Which of 11 crystals of space group R3m that contain arsenic has a Debye temperature of 161 K, within 7 K? We calculate the Debye temperature for one candidate at a time, with MACE-MPA-0 in MACE 0.3.16.

One property is known from the start: the mean atomic mass. The table lists it for every candidate.

```
candidate     mean atomic mass (u)
Al5SbAs4                      55.6
ZnRuAs2                       79.1
In7As6P                       91.7
In5As2P2N                     80.0
Al2AsP                        40.0
LaLuBiAs                     149.4
Ga5As2P2N                     57.4
Al5As2P2N                     36.1
Sb7As                        115.9
Cu2SiGeAs2S2                  55.2
Al4In3As3P4                   57.2
```

The choice follows a trend seen in earlier results for crystals of space group R3m that contain arsenic. In these crystals, the Debye temperature mostly falls as the mean atomic mass rises. A higher mean atomic mass usually means a lower Debye temperature. For In7As6P, the first candidate, the Debye temperature is 220 K. Too high. Sb7As has a higher mean atomic mass, namely 115.9 u, so it comes next. It gives 160 K. That matches the target of 161 K. The search ends here, after two runs.